Screening crystals that contain titanium by elastic constant C44

Calculations with PET-OMat-S in UPET are used to find which of 15 crystals that contain titanium has an elastic constant C44 of 148.82 GPa, within 7.00 GPa. They are made for one candidate at a time. For each candidate, the volume per atom is already known from previous calculations, and the table below gathers them.

```
candidate	volume per atom (Å³)
K2TiWO6 (P4/mmm)	12.61
Zr2TiMoN4 (P3m1)	11.21
Ti4ZnGeC2 (P-6m2)	13.67
Ti2TaCo8Mo (P3m1)	12.24
Ti4Co3Ni (Im-3m)	13.29
SrLiTiH6 (F-43m)	12.64
Ti3VWC5 (R3m)	10.00
Ti2CrMo5N8 (P3m1)	9.77
HfTi5O6 (P-6)	10.87
TiGe3 (Pm-3n)	17.15
Ti3Co4Cu (R-3m)	12.48
Ti2Al12WMo (P4/mmm)	15.41
TiMoC (I-4m2)	12.97
Ti2NbRu3 (P4/mmm)	15.09
Sc5TiN6 (P-3m1)	11.15
```

Earlier results for crystals that contain titanium show that those with a larger volume per atom mostly have a lower elastic constant C44. This guides the choice of the next candidate.

The first candidate is Ti3VWC5, whose elastic constant C44 comes out as 195.40 GPa. Too high. Following the rule of thumb, we choose Zr2TiMoN4, whose volume per atom of 11.21 Å³ is larger, and find 109.73 GPa. A straight line through the last two points meets the target at a volume per atom of about 10.66 Å³. The nearest candidate left, HfTi5O6 with 10.87 Å³, gives 163.23 GPa. To bring the value down, we move to a larger volume per atom and take Sc5TiN6, at 11.15 Å³. The calculation gives 152.26 GPa. This crystal is therefore the one we were looking for.